## Finding the biaxial strain in the (0001) plane that gives Ge (P6_3/mmc) a set volume per atom

The biaxial strain in the (0001) plane is sought at which the volume per atom of Ge (P6_3/mmc) comes to 24.10 Å³ (tolerance 0.04 Å³). Method: GFN1-xTB in tblite. The search is restricted to the settings -0.75, 0, +0.75 and +1.5 %.

At +1.5 %: 24.87 Å³.

Value too high. Since stretching a crystal usually gives it more volume, next: 0 %, giving 24.35 Å³.

The last two runs, joined by a straight line, point to about −0.72 %. At −0.75 %, the closest available, the result is 24.10 Å³.

This lies within the tolerance. Done after three runs.